For Cu3Ag3Sn2 (Pmm2), the lattice parameter a depends on the pressure. The aim is to find the setting that gives 4.3881 Å within a tolerance of 0.0040 Å, and PBEsol calculations in VASP 6.6.1 are used for this. It is assumed that runs are possible at 0, 2.5, 5 and 10 GPa and at no other settings.

A first run is made at 2.5 GPa, and a value of 4.4524 Å is obtained. The next setting is fixed by the observation that pressure usually shortens the lattice parameters. As the present value is too high, the run is made at 10 GPa. It gives 4.3898 Å. The required value, 4.3881 Å, is reproduced within the tolerance, and the search is concluded.